Searching over pressure for a target change in volume per atom in Na3Sb (P6_3/mmc)

At which pressure does the change in volume per atom of Na3Sb (P6_3/mmc) come to -18.178 %, within 0.700 %? I answered this with PET-OMAD-S calculations in UPET 0.3.1. The settings are limited to 2, 4, 6 and 8 GPa, so any run has to use one of them.

I started at 8 GPa, which gave -21.810 %. Starting from the extreme setting gave a result below the target, so there was only one direction left to go. I moved to 4 GPa, and the result was -13.950 %. Following a straight line through the last two runs leads to about 6.2 GPa. The nearest available setting, 6 GPa, gave -18.318 %. Since this lies within the tolerance, no further runs were needed. The search took three runs in total.

For reference, here are all of these runs in the order they were carried out.

| pressure (GPa) | change in volume (%) |
|---|---|
| 8 | -21.810 |
| 4 | -13.950 |
| 6 | -18.318 |